The search described here concerns the strain along the line at right angles to a shortest lattice vector under uniaxial stress at which the film height of Sb2S2O (single layer) attains 3.208 Å, allowing a deviation of 0.009 Å. It relies on calculations with MACE-MPA-0, run in MACE 0.3.16. The set of permitted settings comprises 0, +1.2, +2.4 and +4.8 % and nothing beyond these.

The search begins at +1.2 %, where the result is 3.171 Å. As the value is too low and the direction of change is not yet known, a second run at +2.4 % is performed, with a result of 3.131 Å.

The last two runs, joined by a straight line, indicate the target at roughly +0.1 %. The closest setting that can be used is 0 %, where the result is 3.210 Å. With this result the target of 3.208 Å is met within the tolerance, and the search is complete.